We seek the biaxial strain in its plane at which Bi3SbTe3S3 (single layer) has a mean nearest-neighbour distance of 2.9383 Å. A deviation of 0.0020 Å is accepted. The mean nearest-neighbour distance is calculated with PBE, using VASP. Only the settings -2, -1, 0, +1 and +2 % can be computed. Values between them are not available.

At -1 %, the starting point, the value is 2.9124 Å. The current value is too low. We recall that stretching a crystal usually moves its atoms apart. This points to +1 % as the next setting, and the calculation gives 2.9307 Å. A linear estimate from the last two results points to about +1.8 %. We take the closest setting, +2 %, and obtain 2.9382 Å. The result is close enough to 2.9383 Å. The search is complete after three runs.